**Finding the thickness of a film with (10-11) faces at which CdTiO3 (R-3) reaches a given mean nearest-neighbour distance**

At which thickness of a film with (10-11) faces does CdTiO3 (R-3) have a mean nearest-neighbour distance of 1.904 Å, within 0.003 Å? The calculations below, done with PBEsol in the unnamed plane-wave code, answer this. We can only run the calculations at 4.3, 8.7, 13 and 17.3 Å.

Starting at 13 Å gives 1.917 Å. That is too high, and one run does not show which way to go, so the second run is at 4.3 Å. It gives 1.872 Å. With the target between the results at 4.3 Å and 13 Å, the next setting is 8.7 Å, giving 1.905 Å. The result is within the tolerance. The search is finished after three runs.

The table lists every run from the steps above, in order.

| thickness (Å) | mean nearest-neighbour distance (Å) |
|---|---|
| 13 | 1.917 |
| 4.3 | 1.872 |
| 8.7 | 1.905 |